This search looks for the biaxial strain in the (001) plane that brings the volume per atom of NdRh3C (Pm-3m) to 15.25 Å³, to within 0.02 Å³, using PET-OMat-S calculations in UPET 0.3.1. The workflow accepts -1.5, -0.75, 0, +0.75 and +1.5 % as settings and no others.

At 0 %, the first run yields 15.08 Å³. The current value is too low. Since stretching a crystal usually gives it more volume, the next run uses +0.75 %, which gives 15.17 Å³. The linear estimate from the last two runs is about +1.42 %. The run at +1.5 %, the closest available setting, gives 15.26 Å³. With this result inside the tolerance, the workflow finishes after three runs.

The table below lists all runs described above, in the order in which they were made.

| strain (%) | volume per atom (Å³) |
|---|---|
| 0 | 15.08 |
| 0.75 | 15.17 |
| 1.5 | 15.26 |